**Screening crystals that contain rhodium by density**

Among 9 crystals that contain rhodium, we look for one with a density of 13.4 g/cm³, to within 0.2 g/cm³. Each candidate is calculated in turn, with PBEsol in the unnamed code.

The table below gives the mean atomic mass of each candidate, which is known beforehand.

| candidate | structure | mean atomic mass (u) |
|---|---|---|
| PtRhIr2 | P4/mmm | 171 |
| Rh3Mo | Cu3Au type | 101 |
| TaRhRu2 | P4/mmm | 122 |
| Al4Rh3Ru | Im-3m | 65 |
| TiNbRhMo | F-43m | 85 |
| Pd3Rh5W | Imm2 | 113 |
| Ti2Al5Cu2Rh5 | P4mm | 62 |
| Cu2PtRh | P4/mmm | 106 |
| Mn4Fe7RhSi4 | P-43m | 52 |

We can use a trend from earlier results. For crystals that contain rhodium, the density is mostly higher where the mean atomic mass is higher. The first candidate is Mn4Fe7RhSi4, and its density comes out as 7.9 g/cm³. Below the target, so we choose Rh3Mo, whose mean atomic mass of 101 u is higher, and obtain 12.1 g/cm³. A straight line through the last two results puts the target at a mean atomic mass of about 116 u. Of those left, Pd3Rh5W comes nearest (113 u), and it gives 13.4 g/cm³. This crystal meets the target, and we stop after three runs.